This entry records a search for the share of Si replaced by Sn at which Si3GeO8 (Immm) has a lattice parameter a of 5.503 Å, to within 0.040 Å. All runs use PBE in ABINIT 10.8.3. The accessible settings are limited to 0, 33.3, 66.7 and 100 %, and the answer is therefore confined to these values.

The series began at 66.7 %, with a result of 6.030 Å. As the value is too high and the direction is not yet known, a second point was calculated at 100 %. The result was 6.305 Å.

The last two results, joined by a straight line, indicate roughly 3 %. At 0 %, the closest setting, the result was 5.484 Å. The target is thus met within the tolerance, and the search concludes.